# The pressure at which MgZnCd2Te4 (Pm) reaches a target lattice parameter b

We search for the pressure that sets the lattice parameter b of MgZnCd2Te4 (Pm) to 4.3699 Å within 0.0090 Å. Each run uses PBEsol in VASP. Calculations are available only at 0, 1.5, 3, 4.5 and 6 GPa.

The initial setting is 0 GPa. It yields 4.5050 Å. The result to date is too high. The next step follows from the fact that pressure usually shortens the lattice parameters. Setting 1.5 GPa gives 4.4547 Å. A linear estimate places the target near 4.0 GPa. The closest available setting is 4.5 GPa. The run gives 4.3711 Å. This agrees with the target within the tolerance, and the search ends.